Finding the right biaxial strain in the (110) plane for a chosen volume per atom in Rb2SnBr6 (Fm-3m)

The goal is a volume per atom of 37.04 Å³ for Rb2SnBr6 (Fm-3m), give or take 0.04 Å³. The question is what biaxial strain in the (110) plane gets there. We use PBE calculations in CP2K to find out. Runs were possible at a fixed set of settings only. These were -0.5, 0, +0.5 and +1 %.

The first run is at 0 %. It gives 37.28 Å³. The search tries -0.5 % next and gets 37.04 Å³. The reason for this choice is simple. The value was too high, and stretching a crystal usually gives it more volume. That meets the target of 37.04 Å³, so the search is over.